We search 8 films with (110) faces for a maximum atomic spin moment of 4.0 μB, allowing 0.1 μB. One candidate at a time is calculated with LDA (VWN) in FLEUR. Before these calculations, all structures were relaxed with a different method, PBE. Before the search, the density of states near the Fermi level of each candidate is known from previous calculations, as listed below.

```
candidate     crystal structure                    film  DOS within 0.2 eV of the Fermi level (states/eV per atom)
MnAlAu2(110)            Heusler                   9.0 Å                                                       0.50
FeCo(110)             CsCl type                  12.1 Å                                                       0.75
FeRu(110)             CsCl type                  10.5 Å                                                       1.50
MnBiSb3(110)                  –  8 Å, Bi at the surface                                                       0.66
MnFeNi2(110)               Pmmm                   8.3 Å                                                       0.88
MnSb4(110)                    –  8 Å, Sb at the surface                                                       0.59
Fe2NiRu(110)             P4/mmm                   4.2 Å                                                       1.84
NiPt(110)                P4/mmm                   3.8 Å                                                       1.78
```

The choice of candidate rests on a trend from earlier results for films with (110) faces. Those with a higher density of states near the Fermi level mostly show a smaller maximum atomic spin moment.

The calculation for MnFeNi2(110), the first candidate, gives 3.6 μB.

The result is too low. With a lower density of states near the Fermi level of 0.66 states/eV per atom, MnBiSb3(110) is next and gives 3.5 μB.

The result for MnBiSb3(110) moved away from the target, against the rule of thumb. So the density of states near the Fermi level is not all that counts, and the search goes on. Since the value is too low, we pick MnAlAu2(110), whose density of states near the Fermi level is lower at 0.50 states/eV per atom. The calculation gives 4.0 μB.

This crystal is the one sought, and the search ends.